# Setting the biaxial strain in the (001) plane to match a wanted maximum atomic spin moment for Mn3WAs2P2 (Pm)

At what biaxial strain in the (001) plane does Mn3WAs2P2 (Pm) reach a maximum atomic spin moment of 2.221 μB, to within 0.010 μB? To find out, we run PBEsol calculations in VASP at several settings. The set of settings that can be run is fixed to 0, +1.2, +2.4 and +3.6 %.

To begin, we calculate at 0 %. The result is 2.023 μB. With the first run at the end of the range already too low, every remaining candidate lies on one side. The workflow picks +2.4 % and obtains 2.148 μB.

A straight line through the last two runs reaches the target at about +3.8 %. The nearest available setting is +3.6 %, which gives 2.214 μB. That is close enough to 2.221 μB, and the search ends after three runs.

Every run so far appears in the table below, in the order in which it was made.

```
strain (%),max. spin moment of an atom (μB)
0,2.023
2.4,2.148
3.6,2.214
```